This report covers a search for the biaxial strain in the (0001) plane that gives W4Se3S5 (P3m1) a density of 8.73 g/cm³ within 0.01 g/cm³, based on PBE+D3(BJ) calculations in GPAW. The available settings are limited to -1.5, -1, -0.5 and 0 %, and no runs are possible in between.

Starting at 0 %, the result is 8.59 g/cm³. The result so far is too low, and stretching a crystal usually lowers its density. On that basis the search continues with -1 %, which returns 8.73 g/cm³. The search ends here, since the result is close enough to the target. Total: two runs.